Candidates from a set of 8 crystals of space group C2 are calculated one at a time with r2SCAN in GPAW, until one shows an effective hole mass of 0.6 mₑ within 0.1 mₑ. A relaxation with PBEsol provides the crystal structures used here.

The following table gives the band gap of each candidate as obtained in earlier calculations.

```
candidate	band gap (eV)
KInP2S7	2.50
Si3CO8	6.70
Ga3In2As5	0.60
AlAgAs2P2	1.15
Ga3In2N5	1.11
SiGe2S6	1.95
Ga3In2P5	1.82
Zn2Cu4SiGeS8	1.21
```

We rely on earlier results for crystals of space group C2, in which a larger band gap mostly accompanies a larger effective hole mass, to select among the candidates. The first candidate, SiGe2S6, gives 1.0 mₑ. Being above the target, this points to a crystal with a smaller band gap, and Ga3In2As5, at 0.60 eV, yields 0.1 mₑ. The last two results place the target at a band gap of about 1.35 eV on a straight line. Nearest among the remaining crystals is Zn2Cu4SiGeS8 (1.21 eV), which gave 0.6 mₑ. This crystal meets the requirement, and no further candidates need checking.